Out of 11 crystals that contain gallium, I looked for one with a minimum direct gap of 0.35 eV, within 0.07 eV. Each candidate was calculated in turn using PBEsol+D3 in SIESTA. Prior to the calculations reported here, each structure was relaxed with PBE+D3(BJ). Below is a table of the candidates with their mean atomic mass, which is already known.

```
candidate           mean atomic mass (u)
GaIn2Se2S (Cm)                     81.56
ZnGa2S4 (spinel)                   47.58
GaIn3Te4 (P3m1)                   115.57
GaSe (P6_3/mmc)                    74.35
ZnGa2S4 (I-42m)                    47.58
ZnGa2S4 (I-4)                      47.58
AlGa2In3Se3S3 (Cm)                 70.33
ZnGa2S4 (R-3m)                     47.58
Ga8TeSe7 (P3m1)                    77.39
GaS (P6_3/mmc)                     50.89
GaIn3S4 (P3m1)                     67.80
```

Earlier results for crystals that contain gallium show that those with a higher mean atomic mass mostly have a smaller minimum direct gap, and this was used to guide the choice of candidates. I began with ZnGa2S4 (R-3m), which gives 1.20 eV. As this is too high, a crystal with a higher mean atomic mass was needed, and GaSe, at 74.35 u, gives 0.81 eV. Since the result is too high, I moved to GaIn2Se2S, whose mean atomic mass is higher at 81.56 u, and this gives 0.57 eV. The value is above the target, so the next candidate has a higher mean atomic mass. This is GaIn3Te4 (115.57 u), which gives 0.15 eV. The closest result obtained was 0.15 eV, for GaIn3Te4. According to the trend in the results and the guiding rule, a mean atomic mass between 81.56 u and 115.57 u would be needed, but no candidate left to try had a value in that range, and so the search was brought to an end at this point.